At what share of O replaced by S does the lattice parameter c of ZrO2 (Pnma) reach 7.120 Å, within 0.080 Å? Calculations with SevenNet-l3i5 in SevenNet 0.13.0 answer this. The available settings are 0, 25, 75 and 100 %. No others can be computed.

A first calculation at 0 % gives 6.585 Å. The result is too low, and the first run sat at the edge of the range. So only one direction is left. Running 75 % gives 7.409 Å.

The linear estimate from the last two runs is about 49 %. We take 25 %, the nearest available, and obtain 7.148 Å. That is within the tolerance, so no further run is needed. Total: three runs.